To find the pressure at which the lattice parameter c of Ta3SeI7 (P6_3mc) comes to 12.7976 Å within 0.0500 Å, we ran PBE+D3(BJ) calculations in the unnamed plane-wave code. Calculations could be set up at 0, 2, 4 and 8 GPa and at no other settings.

The first run, at 0 GPa, gave 13.4480 Å. Because pressure usually shortens the lattice parameters and the last result was too high, the next setting followed directly: 2 GPa. Its run gave 13.0304 Å.

The last two runs, joined by a straight line, pointed to about 3.1 GPa. The next run was at 4 GPa, the nearest available setting, and gave 12.7720 Å. This was within the tolerance, so the search ended after three runs.